**The elastic constant C11 of crystals of space group R-3m compared with a target value**

Using PET-OMat-S in UPET 0.3.1, we calculate the elastic constant C11 of 11 crystals of space group R-3m one by one until one reaches 264.8 GPa, within 8.0 GPa.

Values of the mean nearest-neighbour distance for all candidates, known from earlier calculations, are given here.

```
candidate    mean nearest-neighbour distance (Å)
Ga2TeN                                    2.4839
Ni4Rh                                     2.4942
MnNi2Pt                                   2.5219
Co4NiSi10                                 2.3072
GeBi2Te2Se2                               2.9595
NbNiSi4                                   2.3750
NaHgBr2                                   3.0728
Sn5Se4S                                   2.9990
YTlSe2                                    3.0030
Al4CoRh                                   2.4523
HfNbSi2                                   2.6077
```

Within crystals of space group R-3m, the elastic constant C11 has mostly been lower where the mean nearest-neighbour distance is larger, according to earlier results. This rule, limited to crystals of space group R-3m, steers the choice of candidates. For GeBi2Te2Se2, the first candidate, the calculated elastic constant C11 is 73.1 GPa. The result falls short, and the next choice is Al4CoRh, whose mean nearest-neighbour distance of 2.4523 Å is smaller. It yields 164.0 GPa. Since the result lies below the target, we turn to a crystal with a smaller mean nearest-neighbour distance. This is Co4NiSi10, at 2.3072 Å, and it gives 263.8 GPa. This crystal is the one that was looked for, so the search ends here.